Among 14 crystals that contain lithium, one with a longitudinal speed of sound of 5.58 km/s (tolerance 0.06 km/s) is wanted. Candidates are calculated singly with SevenNet-l3i5 in SevenNet 0.13.0. For each candidate, the mean nearest-neighbour distance is already known from previous calculations:

| candidate | structure | mean nearest-neighbour distance (Å) |
|---|---|---|
| NaLiTa2O6 | R32 | 2.0406 |
| Li2S | P6_3/mmc | 2.4867 |
| LiCuO2 | C2/m | 1.9232 |
| LiTa2AgO6 | R3 | 2.0163 |
| NaLiY2Se4 | Cm | 2.8108 |
| KLiTa2O6 | Cmmm | 2.1409 |
| LiBeCuIr | F-43m | 2.4272 |
| LiMg2In2Ni3 | P-4m2 | 2.6869 |
| LiTaNbAgO6 | R3 | 1.9944 |
| Li2NbPO6 | R3 | 1.8273 |
| LiZnCu2 | P4/mmm | 2.6161 |
| Li4NbZn3O8 | R-3m | 2.0693 |
| Sr2LiAuO4 | P4/mmm | 2.2040 |
| Li2TaNbS6 | R-3 | 2.4627 |

The choice of candidate follows a trend seen in earlier results for crystals that contain lithium: a larger mean nearest-neighbour distance mostly comes with a lower longitudinal speed of sound.

1. The search begins with Sr2LiAuO4, whose longitudinal speed of sound is 4.63 km/s.
2. The value falls short. Li2NbPO6, with a smaller mean nearest-neighbour distance of 1.8273 Å, is tried next and gives 5.89 km/s.
3. A straight line through the last two results puts the target at a mean nearest-neighbour distance of about 1.9200 Å. Of the remaining candidates, LiCuO2 comes nearest (1.9232 Å) and gives 5.63 km/s.

This is the crystal the search was looking for.